Using the unnamed code at the PBEsol level, we searched for the biaxial strain in the (11-20) plane giving LiNbO3 (R3c) a volume per atom of 10.378 Å³, within 0.010 Å³. The settings open to us are limited to -1, -0.5, 0, +0.5 and +1 %.

The run at +1 % comes out at 10.665 Å³. The value so far is too high. Since stretching a crystal usually gives it more volume, the next run uses +0.5 %, which gives 10.593 Å³.

A straight line through the last two runs reaches the target at about -0.99 %. The nearest available setting is -1 %, which gives 10.380 Å³. Close enough to 10.378 Å³, so the search is complete.

The runs described above are listed below in the order in which they were carried out.

| strain (%) | volume per atom (Å³) |
|---|---|
| 1 | 10.665 |
| 0.5 | 10.593 |
| -1 | 10.380 |